Finding the strain along [010] under uniaxial stress that gives TiWO5 (Pmm2) a target density

Using r2SCAN in VASP, we seek the strain along [010] under uniaxial stress for which the density of TiWO5 (Pmm2) comes to 5.594 g/cm³, allowing a tolerance of 0.005 g/cm³. Only the settings -1.6, -0.8, 0, +0.8 and +1.6 % were available for the calculations, and any answer must be drawn from them.

The first run, at -1.6 %, gives 5.667 g/cm³.

The value so far was too high. Because stretching a crystal usually lowers its density, the next run used 0 %, which gave 5.620 g/cm³.

A linear estimate from the last two runs points to about +0.89 %, so we run at +0.8 %, the closest available setting, and obtain 5.596 g/cm³.

The result falls within the tolerance, which ends the search after three runs.